At what biaxial strain in the (100) plane does Sr2RuSnO6 (I4/m) reach a volume per atom of 12.727 Å³, to within 0.020 Å³? Calculations with PBEsol in the unnamed plane-wave code can settle this. For this one, runs can be done at -1.6, -0.8, 0, +0.8 and +1.6 % and nowhere in between.

At -1.6 % the result is 12.409 Å³.

At this point the result is too low. The physics helps here: stretching a crystal usually gives it more volume. So -0.8 % is the sensible next step, and it returns 12.515 Å³.

A linear estimate from the last two runs says about +0.80 %. So the next run is at +0.8 %, the nearest available, giving 12.727 Å³.

That meets the target within the tolerance, and the search ends here.

Here is the full list of runs, in the order I ran them:

```
strain (%)  volume per atom (Å³)
-1.6                      12.409
-0.8                      12.515
0.8                       12.727
```